Screening of films with (110) faces for a target density of states near the Fermi level

The task is to find, among 10 films with (110) faces, one whose density of states near the Fermi level equals 0.29 states/eV per atom within 0.03 states/eV per atom. Each candidate is calculated in turn with the unnamed code at the r2SCAN+rVV10 level.

The mean nearest-neighbour distance of each candidate is known from earlier calculations and is listed in the following table.

| candidate | crystal structure | film | mean nearest-neighbour distance (Å) |
|---|---|---|---|
| BeNi(110) | CsCl type | 5.5 Å | 2.2105 |
| NiSn(110) | Pnma | 9.6 Å | 2.4967 |
| Nb8In(110) | I4/mmm | 13.9 Å | 2.7971 |
| MgSc(110) | CsCl type | 10.1 Å | 3.0972 |
| NiSi(110) | Pnma | 7.0 Å | 2.1957 |
| HfTiSi2Ge2(110) | F222 | 10.7 Å | 2.5535 |
| Hf2TiC3(110) | I4/mmm | 9.1 Å | 2.1974 |
| Ta2Ni3(110) | P4/nmm | 4.4 Å | 2.4087 |
| ScAl2GaP4(110) | P4/mmm | 10.3 Å | 2.4753 |
| Cu(110) | fcc | 8.8 Å | 2.4609 |

In earlier results for films with (110) faces, the mean nearest-neighbour distance and the density of states near the Fermi level mostly rise together: a larger mean nearest-neighbour distance is accompanied by a higher density of states near the Fermi level. The choice of candidates follows this trend.

Starting with HfTiSi2Ge2(110), the result is 0.42 states/eV per atom. Too high a value calls for a smaller mean nearest-neighbour distance, and ScAl2GaP4(110), with 2.4753 Å, is calculated next, yielding 0.28 states/eV per atom. The crystal looked for is thus identified, its result matching the target of 0.29 states/eV per atom.